This section determines the strain along [0001] under uniaxial stress at which the transverse strain of Cu5AuSn6 (P-3m1) reaches 0.16 %, within 0.04 %. The question is answered by calculations with PBEsol in GPAW 26.7.0. Only the settings -1.5, -0.75, +0.75 and +1.5 % are accessible to calculation.

A first calculation is carried out at +0.75 % and returns -0.19 %.

The result so far is too low. The relation that a crystal that is stretched in one direction usually shrinks across it determines the side on which the search continues, and the calculation at -1.5 % yields 0.38 %.

According to a linear estimate from the last two runs, the target lies at about -0.63 %. The calculation is carried out at -0.75 %, the nearest available setting, and produces 0.19 %.

This value lies within the tolerance, and the search concludes.